Task: find the share of Co replaced by Ni at which the density of states near the Fermi level of CoPd (R-3m) reaches 1.390 states/eV per atom, within 0.020 states/eV per atom. Calculations use PBEsol in FLEUR MaX-R8.1. Results can be obtained only for 0, 25, 50, 75 and 100 %.

We begin at 25 % and get 1.219 states/eV per atom.

Below target. We try 75 % to learn which way to move. It gives 1.397 states/eV per atom.

This is within the tolerance. The search ends after two runs.

For reference, interpolation puts exactly 1.390 states/eV per atom at about 73.0 %.